Goal: a density of 3.94 g/cm³ for Ca2CuCl2O2 (I4/mmm), within 0.01 g/cm³, by varying the biaxial strain in the (001) plane. All runs use LDA in CP2K 2026.2. Each run must use one of the following settings: -1, 0, +1 and +2 %.

Starting at 0 %, the result is 3.89 g/cm³. It is known that stretching a crystal usually lowers its density. As the value so far is too low, -1 % is chosen next and yields 3.94 g/cm³. The tolerance is met, which completes the search after two runs.